Which of 13 crystals of space group P6/mmm reaches a density of 21.62 g/cm³, within 0.70 g/cm³? We answer by computing candidates in turn with PBE in the unnamed code.

The table below lists the known mean atomic mass of each candidate.

| candidate | mean atomic mass (u) |
|---|---|
| Ti3Se | 55.64 |
| Bi2Te | 181.85 |
| Cu4W | 87.60 |
| MgSc2C2 | 27.65 |
| Ge2SbO3 | 52.50 |
| Ir | 192.22 |
| Sc3Hf2N | 84.31 |
| MgB5 | 13.06 |
| Ti4Ru | 58.51 |
| Ga4O | 58.98 |
| PtIr2 | 193.17 |
| Sc4Te | 61.48 |
| GeBr | 76.27 |

In earlier results for crystals of space group P6/mmm, a higher mean atomic mass usually accompanies a higher density. Candidates are chosen with this in mind.

1. MgB5 is calculated first. The result is 2.80 g/cm³.
2. The result is too low. We therefore pick a crystal with a higher mean atomic mass: PtIr2, at 193.17 u. It gives 20.93 g/cm³.

It matches 21.62 g/cm³ within the tolerance. The search ends after two runs.